Here we search for the biaxial strain in the (001) plane that brings the volume per atom of Zn4Ni3Cu (I4/mmm) to 12.177 Å³ within 0.006 Å³, using PET-OMat-S in UPET 0.3.1. Our choice is restricted to -0.8, 0, +0.8 and +1.6 %, because these are the only settings at which a run can be done.

We start at 0 % and obtain 12.226 Å³. The value so far is too high. Since stretching a crystal usually gives it more volume, the next run uses −0.8 %, which gives 12.181 Å³. That is within the tolerance, and the search ends here.